For Cu3N (Pm-3m), the uniaxial strain along x is sought that gives a volume per atom of 14.47 Å³, with a tolerance of 0.04 Å³. All runs use PBE in the unnamed plane-wave code. No setting other than 0, +2.2, +3.31 and +5.89 % can be used in the runs.

At 0 % the first result is 14.01 Å³. The current result is too low. It is known that stretching a crystal usually gives it more volume, so the search moves to +2.2 %, where the value is 14.32 Å³. Estimate (straight line through the last two runs): about +3.3 %. Next run at +3.31 %, nearest available. Result: 14.47 Å³. This meets the target of 14.47 Å³ within the tolerance, and the search stops here.